# Searching crystals of space group P3m1 for a wanted Fermi velocity

Which of 10 crystals of space group P3m1 has a Fermi velocity of 3.73 ×10⁵ m/s, within 0.10 ×10⁵ m/s? The Fermi velocity is calculated with PW91 in SIESTA, one candidate at a time. Before these calculations, the structures had been relaxed with another method, PBEsol.

Known in advance is the mean atomic mass of each candidate, as listed here:

```
candidate  mean atomic mass (u)
HfWCN                        97
CoCuPt                      106
PtTeSe                      134
CoPdPt                      120
FeCoPt                      103
GaCuO2                       41
Co2CuW                       91
TiCo2Cu                      57
TaNbN                        96
VFeC                         40
```

The choice is guided by earlier results for crystals of space group P3m1, where a higher Fermi velocity is mostly found together with a higher mean atomic mass. As a first candidate, VFeC gives 2.33 ×10⁵ m/s. With the value below the target, TiCo2Cu is chosen for its higher mean atomic mass of 57 u. It yields 2.58 ×10⁵ m/s. The result is too low, so the search moves to a higher mean atomic mass. For Co2CuW, with 91 u, the value is 2.72 ×10⁵ m/s. That is too low, so the next candidate should have a higher mean atomic mass: CoCuPt, with 106 u. It gives 3.74 ×10⁵ m/s. The result for CoCuPt is 3.74 ×10⁵ m/s, which meets the target. That makes four runs in all.